At which share of Ca replaced by Cd does the lattice parameter a of CaF2 (fluorite) reach 5.3834 Å, within 0.0020 Å? We answer this with PBEsol calculations in the unnamed plane-wave code. Keep in mind that runs are possible only at 0, 25, 50, 75 and 100 %.

Our first calculation is at 25 %. It gives 5.4134 Å. Since the result is too high and one run gives no direction, we add a run at 0 %. It gives 5.4205 Å. We went the wrong way, so the next run is at 50 % instead. It gives 5.4048 Å. That step helped but did not reach the target, so we continue to 75 % and get 5.3948 Å. We moved in the right direction, just not far enough. The next run, at 100 %, gives 5.3839 Å. This matches the target of 5.3834 Å within the tolerance, so the search stops after five runs.

The following table summarises the runs discussed so far, from first to last.

```
share replaced (%)	a (Å)
25	5.4134
0	5.4205
50	5.4048
75	5.3948
100	5.3839
```